At which pressure does the band gap of HfGeO4 (P-4m2) reach 0.929 eV, within 0.020 eV? Calculations with LDA in PySCF answer this. Geometries come from a prior relaxation with PBE. The choice of setting is restricted to 0, 4, 8 and 16 GPa.

The search begins at 0 GPa, giving 0.843 eV. Since the first run, at an extreme setting, came out too low, only the settings on one side remain. Setting 8 GPa follows and gives 1.008 eV.

A straight line through the last two runs reaches the target at about 4.2 GPa. The nearest available setting, 4 GPa, gives 0.927 eV. This meets the target within the tolerance, and no further runs are needed.